Finding the strain along [010] under uniaxial stress at which WMoN2 (Imm2) reaches the wanted transverse strain

Goal: the strain along [010] under uniaxial stress at which the transverse strain of WMoN2 (Imm2) reaches 0.597 %, within 0.080 %. Calculations with PBE in VASP answer this. Calculations can be run at -2.4, -1.2, +1.2 and +2.4 % and at no other settings.

Starting at -1.2 % gives 0.367 %. It is known that a crystal that is stretched in one direction usually shrinks across it. With the value too low, the next setting is -2.4 %, and it gives 0.745 %. The search ends without a match. Between the neighbouring settings -2.4 % and -1.2 % the result crosses 0.597 %, but neither falls within tolerance. -2.4 % comes closest, with 0.745 %, and a straight line between the two gives about -1.9 %.